Here the target is a strain normal to the plane of -0.434 % for SiC (wurtzite), within 0.050 %, and the quantity we vary is the biaxial strain in the (10-10) plane. Calculations are done with PBEsol in CP2K. Keep in mind that calculations are available only at -1.5, -0.75, +0.75 and +1.5 %, so the answer has to be one of these settings.

At +0.75 %, the first calculation yields -0.236 %.

So far the result is too high. Recall that a crystal that is stretched in a plane usually gets thinner across it. Following that, we try +1.5 % next and obtain -0.461 %. With -0.461 % at +1.5 %, we are within the tolerance, so the search ends here.